Matching a wanted elastic constant C13 within crystals that contain aluminium

Which of these 12 crystals that contain aluminium has an elastic constant C13 of 82.4 GPa, within 3.0 GPa? The elastic constant C13 is calculated for one candidate at a time with rev-vdW-DF2 in VASP. Here is the mean nearest-neighbour distance of each candidate, from earlier calculations.

\begin{tabular}{lrr}
\hline
candidate & structure & mean nearest-neighbour distance (Å) \\
\hline
AlGePS & P3m1 & 2.342 \\
AlSnPS & P3m1 & 2.446 \\
AlAuS2 & P4/mmm & 2.558 \\
AlP & P-6m2 & 2.301 \\
Al2TeSe & R3m & 2.566 \\
Al2TeSe & P3m1 & 2.566 \\
AlSiTe & R-3m & 2.511 \\
Al2CdSnO6 & P-3m1 & 1.926 \\
AlSiPS & P3m1 & 2.301 \\
AlInTe2 & P-6m2 & 2.733 \\
KNaAl2Te4 & I422 & 2.864 \\
AlN & wurtzite & 1.896 \\
\hline
\end{tabular}

The choice is guided by earlier results for crystals that contain aluminium. There, crystals with a larger mean nearest-neighbour distance mostly had a lower elastic constant C13. Candidate one is AlN, which gives 99.3 GPa. That is above the target. A crystal with a larger mean nearest-neighbour distance should help, so AlP (2.301 Å) is next, giving 27.2 GPa. By a linear estimate, the target needs a mean nearest-neighbour distance of about 1.991 Å. Among the remaining crystals, Al2CdSnO6 is closest at 1.926 Å. Its result is 84.1 GPa. That matches 82.4 GPa within the tolerance, so this is our crystal.